This workflow searches for the strain along [0001] under uniaxial stress that brings the volume per atom of CoPd (WC type) to 13.397 Å³ (tolerance 0.010 Å³). Each run is a PBE calculation in Quantum ESPRESSO. The permitted settings are fixed at -1.5, -0.75, 0, +0.75 and +1.5 %, and no other values can be requested.

A first calculation at 0 % returns 13.451 Å³. At this point the result is too high. It is known that stretching a crystal usually gives it more volume, so the search moves to -0.75 %, obtaining 13.403 Å³. This meets the target of 13.397 Å³ within the tolerance, which concludes the search.